Using LAK in VASP 6.6.1, we calculate the band gap of 9 crystals that contain tin in sequence until one reaches 1.789 eV within 0.100 eV. The structures used here were obtained from an earlier relaxation with PBE.

Known values of mean atomic mass for the candidates are as follows.

| candidate | structure | mean atomic mass (u) |
|---|---|---|
| Ge5Sn3 | Amm2 | 89.91 |
| SnPb2SeS2 | P3m1 | 112.70 |
| Si2Ge3SnN8 | Pm | 36.06 |
| Si2GeSnO8 | Pmmm | 31.29 |
| GeSn | zinc blende | 95.67 |
| SnPb6S7 | R-3m | 113.31 |
| GeSnO3 | Amm2 | 47.87 |
| Ti2SnPb3O9 | Pm | 65.34 |
| Sr2TaSnO6 | P4/mmm | 57.09 |

For crystals that contain tin, a smaller band gap has mostly been found together with a higher mean atomic mass, and the selection relies on this.

First, Ge5Sn3 is calculated, yielding 0.000 eV. Since the value lies below the target, we choose GeSnO3, a crystal with a lower mean atomic mass (47.87 u). It returns 1.732 eV. This crystal meets the target of 1.789 eV within the tolerance, so the search stops here.